Calculations with G0W0@PBE in ABINIT 10.8.3 are used to determine the biaxial strain in the (0001) plane at which Si5Ge (P3m1) attains a band gap of 0.892 eV, to within 0.010 eV. All structures had first been relaxed with PBEsol, and the present calculations were carried out on these relaxed structures. The calculations, however, can be carried out only at the settings 0, +0.75, +1.5 and +2.25 %, and the answer must therefore be sought among these values.

The first run, at 0 %, gives 1.030 eV. The search began at an end of the available settings, where the result proved too high. With every remaining option on the opposite side, the natural next step was +1.5 %, and it produced 0.919 eV. Moving on in the same direction, as the last step did not go far enough, we reach +2.25 %, where the calculation gives 0.858 eV. With +1.5 % and +2.25 % adjacent among the available settings and their results lying on opposite sides of 0.892 eV, no setting remains that could satisfy the tolerance. The nearest result, 0.919 eV, comes from +1.5 %. A linear estimate between the two suggests that the target would be met at about +1.83 %.